## Search over biaxial strain in the (0001) plane for a target minimum direct gap in GaInN2 (R-3m)

Calculations with PBEsol+D3(BJ) in GPAW were used to determine at which biaxial strain in the (0001) plane the minimum direct gap of GaInN2 (R-3m) comes to 0.722 eV, within 0.010 eV. The calculations start from structures that had already been relaxed with PBEsol. Runs are available at -3.6, -2.4, -1.2 and 0 % and at no other settings, which means the setting in question can only be one of these.

A first calculation at -2.4 % yields 0.781 eV.

Being too high, this value calls for a second run to settle the direction, made at 0 % and giving 0.646 eV.

From a straight line through the last two runs, the target should be reached at about -1.4 %. The next run is therefore made at -1.2 %, the nearest setting available, and gives 0.715 eV.

That is close enough to 0.722 eV to fall within the tolerance, and no further runs were needed.